How the biaxial strain in the (0001) plane sets the density of MgZn3S4 (P3m1)

Here we want to know what biaxial strain in the (0001) plane brings the density of MgZn3S4 (P3m1) to 3.61 g/cm³, within a tolerance of 0.01 g/cm³. Each step is a calculation with PBEsol using GPAW. For this question, the allowed settings are 0, +1, +2 and +3 %. A run at any other setting is not possible.

As a first run, we take +3 %. This gives 3.48 g/cm³.

So far the value is too low. Since stretching a crystal usually lowers its density, the next setting should lie on the side this points to, so we try +2 %. It gives 3.52 g/cm³.

A straight line through the last two runs reaches the target at about -0.2 %. The nearest available setting is 0 %, which gives 3.61 g/cm³.

That is within the tolerance of the target, so the search is finished.